The aim is to determine at which strain along [010] under uniaxial stress the mean nearest-neighbour distance of SiGe (Ama2) reaches 2.418 Å, within 0.001 Å. This is addressed with calculations at the PBE level in SIESTA 5.4.2. Calculations are available only at -2, -1, 0, +1 and +2 %.

Starting at 0 %, the calculation gives 2.415 Å. The value obtained so far is too low. Since stretching a crystal usually moves its atoms apart, the next setting is +2 %, which gives 2.422 Å. A straight line through the two most recent results suggests the target near +0.9 %. The closest available setting is at +1 %, and there the value is 2.418 Å. The result meets the target of 2.418 Å within the tolerance, so the search stops after three runs.